Among 8 crystals that contain chromium, one with an effective hole mass of 4.6 mₑ to within 0.1 mₑ was sought. Candidates were calculated one at a time with r2SCAN+rVV10 in the unnamed code. For reference, the table below lists the band gap of all candidates, taken from earlier calculations.

| candidate | band gap (eV) |
|---|---|
| Rb3Cr2Cl9 (P6_3/mmc) | 2.370 |
| CrClO (Pmmn) | 1.554 |
| MnCr2S4 (spinel) | 1.067 |
| Cr2SiGeS6 (R3) | 1.272 |
| Cr2CdS4 (spinel) | 1.280 |
| CrWO6 (Pm) | 2.153 |
| Cr3WO12 (Pm) | 1.469 |
| ZnCr2S4 (spinel) | 0.877 |

The choice of candidates was guided by earlier results for crystals that contain chromium, in which those with a larger band gap mostly show a larger effective hole mass.

For Cr2CdS4, the first candidate, the result is 4.3 mₑ. Below target. Next is Cr3WO12, chosen for its larger band gap (1.469 eV), with the result 2.4 mₑ. This step, to Cr3WO12, took the result away from the target despite the rule of thumb, and the band gap is therefore not all that matters. Since the value is below the target, the next choice is CrWO6, whose band gap is larger at 2.153 eV. The result is 3.1 mₑ. Since the value falls short, a candidate with a larger band gap comes next. That is Rb3Cr2Cl9 (2.370 eV), which gives 4.6 mₑ. The search thus ends with this crystal, which meets the target within the tolerance.